We looked for the biaxial strain in the (010) plane that brings the minimum direct gap of CaZn3O4 (Amm2) to 1.47 eV, with a tolerance of 0.01 eV, using LDA in SIESTA. The runs were limited to -2, -1, 0 and +1 %, so no other settings were available to us.

At 0 %, the result is 1.38 eV.
Since this is too low and we do not yet know which way the value changes, we also ran +1 %, which gives 1.30 eV.
A straight line through the last two runs reaches the target at about -1.1 %. The nearest setting we can use is -1 %, and it gives 1.47 eV.
This meets the target of 1.47 eV within the tolerance, which ends the search.